Calculations with Stillinger-Weber in LAMMPS are used to locate the biaxial strain in the (001) plane at which the volume per atom of Zn2Hg2TeSeS2 (Pm) reaches 25.00 Å³ to within 0.03 Å³. Runs are limited to -1.5, -1, -0.5 and 0 %, and no intermediate settings are available.

A first calculation is made at 0 % and gives 25.33 Å³.

Physically, stretching a crystal usually gives it more volume. As the value so far is too high, the next run was made with -1 %, which yields 25.06 Å³.

The change was in the right direction but too small, so we move further to -1.5 % and obtain 24.92 Å³.

No setting meets the tolerance. The target of 25.00 Å³ lies between the results for the neighbouring settings -1.5 % and -1 %, but neither is close enough. The closer of the two is -1 %, with 25.06 Å³, and a straight line between the two results reaches the target at about -1.21 %.

The runs described above are listed in the table below in the order in which they were carried out.

```
strain (%)  volume per atom (Å³)
0                          25.33
-1                         25.06
-1.5                       24.92
```